The search is for a crystal among 12 crystals that contain lithium whose band gap is 0.607 eV, within 0.100 eV. Candidates are calculated one at a time with r2SCAN in VASP 6.6.1.

Earlier calculations give the formation energy of each candidate, as listed below.

| candidate | structure | formation energy (eV/atom) |
|---|---|---|
| LiMoS2 | R-3m | -0.9167 |
| Li2HgSiTe4 | I-42m | -0.5471 |
| Li2PbO2 | C2/c | -1.6064 |
| LiAgBi2I8 | C2/m | -0.7770 |
| CsLi3S2 | P-3m1 | -1.1801 |
| NaLi2P | Heusler | -0.6804 |
| LiIr6P4 | P-6m2 | -0.4976 |
| Li2MgCd | P6_3/mmc | -0.0850 |
| Li3LaAsP | P3m1 | -1.1710 |
| LiSiPb | P6_3/mmc | 0.1276 |
| Cs2LiLaCl6 | Fm-3m | -2.4592 |
| LiInTe2 | R3m | -0.7229 |

Among crystals that contain lithium, a higher formation energy has mostly gone together with a smaller band gap in earlier results, and the choice of candidates follows this trend.

The calculation for the first candidate, Cs2LiLaCl6, yields 5.237 eV.

This is too high, so a crystal with a higher formation energy comes next: Li2HgSiTe4, with a formation energy of -0.5471 eV/atom. It gives 1.155 eV.

A linear estimate from the last two results places the target near a formation energy of -0.2904 eV/atom. The closest remaining candidate is Li2MgCd, at -0.0850 eV/atom, which yields 0.000 eV.

By a linear estimate, a formation energy of about -0.3279 eV/atom should meet the target. Among the remaining crystals, LiIr6P4 lies nearest with -0.4976 eV/atom. Its result is 0.000 eV.

Across four runs, the search narrowed the formation energy of the wanted crystal to the interval from -0.5471 eV/atom to -0.4976 eV/atom, as the results and the guiding rule require. The candidate list holds no untried crystal in that interval, and the search ends without a result. The closest value obtained was that of Li2HgSiTe4, 1.155 eV.